## Finding the biaxial strain in the (0001) plane that gives Co2NiMo2Si4 (P3m1) a target density of states near the Fermi level

Calculations with LAK in VASP 6.6.1 are used to find out at which biaxial strain in the (0001) plane the density of states near the Fermi level of Co2NiMo2Si4 (P3m1) equals 0.385 states/eV per atom, to within 0.009 states/eV per atom. The crystal structures used here were relaxed beforehand with PBEsol. Runs are available only at the following settings: -3, -1.5, 0 and +1.5 %.

At 0 %, the first calculation gives 0.494 states/eV per atom.

This is above the target, and a single run does not show which way to move, so a second run is made at +1.5 %. It gives 0.584 states/eV per atom.

From the last two runs, a linear estimate puts the target at about −1.8 %. The run is made at −1.5 %, the nearest available setting, and gives 0.413 states/eV per atom.

The last step helped without going far enough, so the search goes on to −3 %. There the result is 0.368 states/eV per atom.

The search ends without a setting inside the tolerance. Between −3 % and −1.5 %, two adjacent settings, the result passes through 0.385 states/eV per atom, yet neither run is close enough. The nearer one is −3 %, giving 0.368 states/eV per atom, and a linear estimate puts the target at roughly −2.4 %.

The runs discussed so far appear below, listed in the order in which they were made.

| strain (%) | DOS within 0.2 eV of the Fermi level (states/eV per atom) |
|---|---|
| 0 | 0.494 |
| 1.5 | 0.584 |
| −1.5 | 0.413 |
| −3 | 0.368 |